A search through crystals that contain phosphorus for a given band gap

One of 14 crystals that contain phosphorus is wanted with a band gap of 0.85 eV, within 0.08 eV. Candidates are calculated one at a time with optB86b-vdW, using VASP 6.6.1. These calculations started from structures already relaxed with PBEsol. The mean atomic mass of all candidates is already available and is shown below.

| candidate | structure | mean atomic mass (u) |
|---|---|---|
| Al2BP3 | I-4m2 | 26 |
| Mg3P2 | Pn-3m | 27 |
| CaCuP | P6_3/mmc | 45 |
| Ga3PN2 | P3m1 | 45 |
| InP | zinc blende | 73 |
| BeSnP2 | I-42d | 47 |
| SiP2 | Pa-3 | 30 |
| Cs4PCl | P-6m2 | 100 |
| Al3AsP2 | Cm | 36 |
| Zn3P2 | Pn-3m | 52 |
| Ca3BPO3 | P6_3/mmc | 26 |
| Al2InP3 | P3m1 | 44 |
| Hg3P2 | Pn-3m | 133 |
| AlP | wurtzite | 29 |

For crystals that contain phosphorus, previous calculations show that those with a higher mean atomic mass usually have a smaller band gap, and the search makes use of this trend.

The calculation begins with AlP and returns 1.95 eV. That is too high, so the next candidate should have a higher mean atomic mass: InP, with 73 u. It gives 0.61 eV. The result falls short, which calls for a crystal with a lower mean atomic mass. The choice falls on Zn3P2, at 52 u, and the calculation gives 0.00 eV. With Zn3P2, the value went the wrong way, which shows that the mean atomic mass is not the only thing that matters. Even so, the search carries on. Since the value is below the target, the search moves to a crystal with a lower mean atomic mass, namely Al3AsP2 (36 u), which gives 1.46 eV. A straight line through the last two results puts the target at a mean atomic mass of about 43 u. Of the crystals left, Al2InP3 comes closest with 44 u, and it gives 1.39 eV. Since the value is above the target, the search moves to a crystal with a higher mean atomic mass, namely BeSnP2 (47 u), which gives 0.87 eV. That falls inside the tolerance, so this is the crystal the search set out to find.